Finding a crystal with a chosen ionisation energy among films with (110) faces

Which of 10 films with (110) faces has an ionisation energy of 9.20 eV, within 0.08 eV? To answer this, the ionisation energy is calculated for one candidate at a time with HSE06@PBE in GPAW 26.7.0. Before these calculations, the crystal structures were relaxed with PBEsol. The following table lists the band gap of the candidates, drawn from calculations carried out earlier.

| candidate | crystal structure | film | band gap (eV) |
|---|---|---|---|
| CdGeP2(110) | I-42d | 10.1 Å | 1.560 |
| MgSe(110) | zinc blende | 4.2 Å | 4.014 |
| HfO2(110) | I4_1/amd | 7.0 Å | 5.093 |
| Li2S(110) | antifluorite | 8.0 Å | 4.503 |
| ZnSe(110) | – | 10 Å, Se at the surface | 2.848 |
| HfSiO4(110) | I4_1/amd | 11.6 Å | 6.390 |
| SrSe(110) | rock salt | 11.0 Å | 2.590 |
| Cs3I2Br(110) | P4/mmm | 6.3 Å | 4.589 |
| Si(110) | diamond | 9.6 Å, H-capped | 1.681 |
| NaBr(110) | rock salt | 12.6 Å | 4.805 |

In earlier results for films with (110) faces, a higher ionisation energy was mostly found where the band gap was larger. This relation, limited to films with (110) faces, is used to select candidates. The first candidate is Si(110), with an ionisation energy of 5.06 eV. The value is too low. A crystal with a larger band gap is taken next, HfSiO4(110) (6.390 eV), and gives 9.19 eV. This is the crystal sought, as its value is close enough to 9.20 eV.